# Tuning the volume per atom of Zn4Cu (C2/m) by strain along [100] under uniaxial stress

Calculations (PBE, VASP) are used to find at which strain along [100] under uniaxial stress the volume per atom of Zn4Cu (C2/m) equals 14.180 Å³, to within 0.010 Å³. No settings other than 0, +1, +2 and +3 % can be run.

At 0 %, 14.112 Å³ is obtained. Because stretching a crystal usually gives it more volume, and the value obtained so far is too low, the search was moved to +1 %. This run gave 14.185 Å³. This is within the tolerance, and the search ends.